Among 13 crystals that contain gallium, we search for one with a longitudinal speed of sound of 3.6 km/s within 0.1 km/s. Candidates are computed one by one using PET-OMat-S in UPET. As a starting point, the table below gives the mean nearest-neighbour distance of each candidate from earlier calculations.

| candidate | mean nearest-neighbour distance (Å) |
|---|---|
| GaNiCu (P3m1) | 2.493 |
| GaCu2AgSe4 (I-42m) | 2.437 |
| GaIn3N4 (P-43m) | 2.067 |
| Li2AlGa2Ge (P1) | 2.634 |
| Al2GaInSb4 (P-42m) | 2.727 |
| Ga4InSb4P (R3m) | 2.647 |
| Li2Ga2SiGe (P-4m2) | 2.564 |
| AlGa4InSb6 (Cm) | 2.703 |
| AlGa2As3 (P3m1) | 2.486 |
| Ta6GaPb (Pm-3) | 2.686 |
| ErYGaCd (F-43m) | 3.154 |
| YGa3 (Cu3Au type) | 3.035 |
| GaInAsN (Pmm2) | 2.208 |

Earlier results for crystals that contain gallium indicate that those with a larger mean nearest-neighbour distance mostly have a lower longitudinal speed of sound, which is used to guide the search. Starting with Ta6GaPb yields 3.8 km/s. A larger mean nearest-neighbour distance is needed, and Al2GaInSb4 (2.727 Å) is calculated next, returning 4.1 km/s. With Al2GaInSb4, the rule of thumb based on mean nearest-neighbour distance fails, and the result moves away from the target. The search continues. Since the value is too high, YGa3 is tried next, having a larger mean nearest-neighbour distance of 3.035 Å. It yields 4.1 km/s. Next is ErYGaCd, whose mean nearest-neighbour distance of 3.154 Å is larger. Its result is 3.6 km/s. The result matches the target of 3.6 km/s, so this crystal is the one sought.